Wanted is the number of layers at which the ionisation energy of WTe2 (P6_3/mmc) comes to 4.728 eV, give or take 0.005 eV. The answer comes from calculations with HSE06@PBE in GPAW. All calculations start from structures relaxed with rev-vdW-DF2. Results can be obtained at 1, 2, 3 and 4 layers only.

The search starts at 1 layer. The result is 4.823 eV. At the extreme setting of the first run, the value is too high. This leaves settings on one side only. The search moves to 3 layers. It gives 4.744 eV.

The value moved the right way but is still short of the target. Going on to 4 layers gives 4.731 eV. The result is close enough to the target. No further runs are needed.

The following table gives all runs in sequence.

```
layers  ionisation energy (eV)
1                        4.823
3                        4.744
4                        4.731
```